# Dependence of the lattice parameter a of Ag2SnPbO4 (P-6m2) on the pressure and choice of a working point

For Ag2SnPbO4 (P-6m2), the pressure is to be found at which the lattice parameter a comes to 3.86 Å ± 0.01 Å. Each setting is calculated with r2SCAN in VASP 6.6.1. We can perform runs at 0, 3, 6, 9 and 12 GPa, but at no other settings.

A first calculation at 0 GPa returns 3.94 Å.

The present result is too high, and pressure usually shortens the lattice parameters. This points to 6 GPa as the next setting. There the value comes out at 3.86 Å. This value satisfies the tolerance, so the protocol stops at this point.